**Band gap of crystals that contain rubidium: screening for a target value**

One candidate at a time, PBE calculations in GPAW are used to find which of 12 crystals that contain rubidium reaches a band gap of 1.894 eV, to within 0.100 eV. The crystal structures had been relaxed beforehand with PBEsol. Already available for all candidates is the mean atomic mass:

\begin{tabular}{lr}
\hline
candidate & mean atomic mass (u) \\
\hline
Rb3GaO3 (C2/m) & 53.45 \\
CsRbSnF6 (P3m1) & 50.12 \\
Rb2Hf2O5 (P4/mmm) & 67.55 \\
Rb2Hf2Au2PN3 (Fmm2) & 99.49 \\
RbAuIBr2 (P-1) & 113.83 \\
CsRbInAgF6 (F-43m) & 55.51 \\
Rb2Ge2Br3Cl3 (P-4m2) & 66.23 \\
Rb2VAsP (Immm) & 65.55 \\
RbLiTa2O6 (R32) & 55.03 \\
Rb2LiRhF6 (P-3m1) & 39.48 \\
RbLiTa2O6 (Pmm2) & 55.03 \\
RbMnTe2 (I-4m2) & 98.90 \\
\hline
\end{tabular}

For crystals that contain rubidium, a higher mean atomic mass has mostly been found together with a smaller band gap in earlier results. The next candidate was selected on this basis.

Rb2Hf2Au2PN3 is calculated first: 0.731 eV. The value falls short of the target. A lower mean atomic mass is chosen, that of Rb2Hf2O5 (67.55 u), giving 1.976 eV. Result accepted: Rb2Hf2O5, with 1.976 eV against a target of 1.894 eV, after two runs in all.